This search runs through 10 crystals that contain indium, one PBEsol calculation in FLEUR MaX-R8.1 at a time, until a band gap of 1.49 eV, within 0.06 eV, turns up. A prior relaxation with r2SCAN fixes the crystal structures used here.

The search can draw on the mean atomic mass, known for all candidates and listed below.

```
candidate      structure  mean atomic mass (u)
In6WO12              R-3                    56
InCu3PdBi          P-6m2                   103
Sc3In2N5            C2/m                    43
AlInSbAs            P3m1                    85
Sc2In2P3F3            C2                    47
In3Ni2Cu3Pd4        P3m1                    90
InAuBi            P4/nmm                   174
InAg3         Cu3Au type                   110
YScIn2N4              Cm                    52
YInN2               C2/m                    58
```

Earlier results for crystals that contain indium show that those with a higher mean atomic mass mostly have a smaller band gap. This trend guides the choice of candidates.

The search starts with YInN2. Its band gap is 1.19 eV. That is too low, so we pick a crystal with a lower mean atomic mass: Sc3In2N5, with 43 u. It gives 1.53 eV. This crystal fits the target, and the search finishes after two runs.